## Identifying, among films with (100) faces, a crystal with a given ionisation energy

The question is which of 15 films with (100) faces has an ionisation energy of 4.796 eV, within 0.200 eV. The ionisation energy is calculated with PBEsol in the unnamed plane-wave code, one candidate at a time.

The table below lists the candidates together with their band gap, taken from earlier calculations.

```json
[
  {"candidate": "ZnCd2S3(100)", "crystal structure": "C2", "film": "6.0 Å", "band gap (eV)": 1.923},
  {"candidate": "KAgTe(100)", "crystal structure": "P4/nmm", "film": "14.2 Å", "band gap (eV)": 0.846},
  {"candidate": "Rb2SiI5Br(100)", "crystal structure": "I4mm", "film": "11.8 Å", "band gap (eV)": 0.356},
  {"candidate": "HfO2(100)", "crystal structure": "P2_1/c", "film": "15.1 Å", "band gap (eV)": 3.643},
  {"candidate": "TiCrO4(100)", "crystal structure": "Pmn2_1", "film": "5.8 Å", "band gap (eV)": 0.205},
  {"candidate": "LiInO2(100)", "crystal structure": "I4_1/amd", "film": "8.7 Å", "band gap (eV)": 1.928},
  {"candidate": "GaCuO2(100)", "crystal structure": "Pna2_1", "film": "8.0 Å", "band gap (eV)": 0.394},
  {"candidate": "ScZrTaO6(100)", "crystal structure": "P4_2nm", "film": "9.6 Å", "band gap (eV)": 3.561},
  {"candidate": "TiGeO4(100)", "crystal structure": "Cmmm", "film": "6.4 Å", "band gap (eV)": 2.626},
  {"candidate": "InAg2BS4(100)", "crystal structure": "I-4", "film": "11.1 Å", "band gap (eV)": 1.097},
  {"candidate": "In5Bi2P3(100)", "crystal structure": "I-4m2", "film": "8.8 Å", "band gap (eV)": 0.152},
  {"candidate": "SrCaSb(100)", "crystal structure": "I4/mmm", "film": "4.8 Å", "band gap (eV)": 0.325},
  {"candidate": "Al3In2P5(100)", "crystal structure": "Imm2", "film": "6.0 Å", "band gap (eV)": 0.583},
  {"candidate": "TiO2(100)", "crystal structure": "P2_1/c", "film": "4.7 Å", "band gap (eV)": 2.416},
  {"candidate": "Ba2SrS3(100)", "crystal structure": "Immm", "film": "11.0 Å", "band gap (eV)": 1.671}
]
```

In earlier results for films with (100) faces, the band gap and the ionisation energy mostly rise together, and this relation guided which candidate came next.

1. The first candidate is LiInO2(100), whose ionisation energy comes out as 5.574 eV.
2. Too high a value calls for a smaller band gap, so InAg2BS4(100), with 1.097 eV, follows and gives 4.877 eV.

This crystal is therefore the one that was sought, and the search ended there.